The aim of this search is to find the thickness of a film with (0001) faces at which the surface energy of TaSi2 (P6_422) reaches 2.584 J/m², within 0.003 J/m². Each setting is checked by a calculation with PBEsol in GPAW. The available settings are 4.4, 6.6, 8.7 and 10.9 Å, and runs at any other setting are not possible.

The initial run is made at 4.4 Å and returns 2.414 J/m². With the starting setting at the edge of what is available and its result below the target, the search can only proceed in one direction. It moves to 8.7 Å, where the calculation returns 2.594 J/m². The runs at 4.4 Å and 8.7 Å fall on either side of the target, so 6.6 Å is tried between them, giving 2.586 J/m². This result lies within the tolerance around the target of 2.584 J/m², so the search stops here after three runs.